This section follows a search for the biaxial strain in the (11-20) plane that brings the minimum direct gap of LiO (P6_3/mmc) to 2.185 eV, with a tolerance of 0.010 eV, based on PBE+D4 runs in CP2K. Each structure entered these calculations after a prior relaxation with PBEsol. Runs are available at -3, -1.5, 0, +1.5 and +3 % and at no other settings, which means the setting in question can only be one of these.

At 0 %, the first value obtained is 2.265 eV.

This is too high, and since one run alone does not show which way to go, a second run is made at +3 %, giving 2.114 eV.

From a straight line through the last two runs, the target should be reached at about +1.6 %. The next run is therefore made at +1.5 %, the nearest setting available, and gives 2.181 eV.

This lies within the tolerance, so the search ends here after three runs.